### NbMoSi2Ge2 (Pm): setting the volume per atom by varying the biaxial strain in the (001) plane

At which biaxial strain in the (001) plane does the volume per atom of NbMoSi2Ge2 (Pm) come to 16.21 Å³, within 0.04 Å³? This was determined from PET-OMat-S calculations in UPET 0.3.1. Apart from -1.5, -0.75, 0, +0.75 and +1.5 %, no settings are accessible to the runs.

The first run, at -0.75 %, gives 15.64 Å³. The value so far is too low. Since stretching a crystal usually gives it more volume, the next run uses 0 %, which gives 15.82 Å³. A linear estimate from the last two runs puts the target at about +1.63 %. The closest setting available, +1.5 %, was used and gives 16.18 Å³. This falls within the tolerance, so the search is complete after three runs.